Screening crystals that contain oxygen for a target volume per atom

Which of 13 crystals that contain oxygen has a volume per atom of 11.909 Å³, within 0.300 Å³? We calculate the volume per atom one candidate at a time with PBE+D3(BJ) in VASP.

Each candidate's mean atomic mass is available beforehand:

| candidate | structure | mean atomic mass (u) |
|---|---|---|
| GdAlO3 | P3m1 | 46 |
| VSbO4 | P-6m2 | 39 |
| SrMg3O4 | Pm-3m | 28 |
| ZrP2H2O6 | P-3m1 | 23 |
| Bi2BrClO2 | P2_1/m | 94 |
| ScAuO2 | P3m1 | 68 |
| TaVWMoO11 | R3m | 46 |
| VGaSe2O2 | P-6m2 | 52 |
| Ga2CdSiO6 | P-3m1 | 38 |
| Ag2Bi2SO3 | Imm2 | 89 |
| KP2HO6 | R32 | 20 |
| SbAsO3 | P2_1/c | 49 |
| In2Ge2O7 | C2/m | 44 |

For crystals that contain oxygen, earlier results link a higher mean atomic mass mostly to a larger volume per atom. This guides the selection.

We start with Ga2CdSiO6, whose volume per atom comes out as 11.521 Å³. This is too low, so a crystal with a higher mean atomic mass follows: VSbO4 (39 u), giving 11.959 Å³. This is the crystal sought, found after two runs.